Which of 12 crystals of space group P4/mcc has a formation energy of -2.598 eV/atom, within 0.100 eV/atom? We calculate the formation energy one candidate at a time with PBE in VASP. For each candidate, the table gives the mean nearest-neighbour distance known from earlier calculations.

| candidate | mean nearest-neighbour distance (Å) |
|---|---|
| NbSe4 | 2.593 |
| NbI4 | 2.950 |
| NbRuPb2O6 | 2.142 |
| Sr2ZrSnO6 | 2.197 |
| Sr2HfRuO6 | 2.144 |
| Nb4CoSi | 2.565 |
| Sr2HfSnO6 | 2.191 |
| Sr2TiSnO6 | 2.122 |
| SbTe4 | 2.932 |
| NbTe4 | 2.902 |
| Nb4VSi | 2.643 |
| Sr2RuSnO6 | 2.138 |

We let earlier results guide the choice: for crystals of space group P4/mcc, the formation energy is mostly higher where the mean nearest-neighbour distance is larger.

The search begins with Nb4CoSi and obtains -0.359 eV/atom. That is too high, so we take a crystal with a smaller mean nearest-neighbour distance: Sr2TiSnO6, with 2.122 Å. It gives -2.675 eV/atom. This meets the target -2.598 eV/atom, so this crystal is the one we look for. The search ends after two runs.